### Which pressure gives Sn2TeSe (R-3m) the required maximum zone-centre phonon frequency without LO shift

PBEsol calculations in VASP 6.6.1 locate the pressure that gives Sn2TeSe (R-3m) a maximum zone-centre phonon frequency without LO shift of 136.6 cm⁻¹, within 0.8 cm⁻¹. The available runs cover 0, 1.5, 3 and 6 GPa and no settings in between.

The first run, at 1.5 GPa, gives 132.1 cm⁻¹. The value falls short of the target. A single run gives no direction, so we try 3 GPa next and get 136.3 cm⁻¹. This is close enough to 136.6 cm⁻¹ to meet the tolerance, so no further runs follow.